Calculations with r2SCAN in GPAW 26.7.0 are made for one candidate at a time to find which of 11 crystals of space group R3 has a formation energy of -1.4642 eV/atom to within 0.0500 eV/atom. Candidates and their known mean atomic masses:

\begin{tabular}{lr}
\hline
candidate & mean atomic mass (u) \\
\hline
CsHgAs3O6 & 59 \\
Zr3Hf3AlSn & 119 \\
K6NbPSe8 & 62 \\
CsZnAs3O6 & 47 \\
Co4Se5S3 & 61 \\
Zr3Ge3N8 & 43 \\
Mg3Al2S6 & 29 \\
Al2GaInS6 & 43 \\
In6NiCu2Ag3Au3 & 119 \\
CsCdAs3O6 & 51 \\
K6NbSbSe8 & 68 \\
\hline
\end{tabular}

Among crystals of space group R3, a higher mean atomic mass has mostly gone with a higher formation energy in earlier results, and the search uses this to choose the next candidate.

First candidate: Co4Se5S3. Calculated formation energy: -0.2930 eV/atom. The value exceeds the target. Next is Mg3Al2S6, which has a lower mean atomic mass (29 u). Result: -1.4769 eV/atom. This crystal meets the target, and no further candidates need to be checked.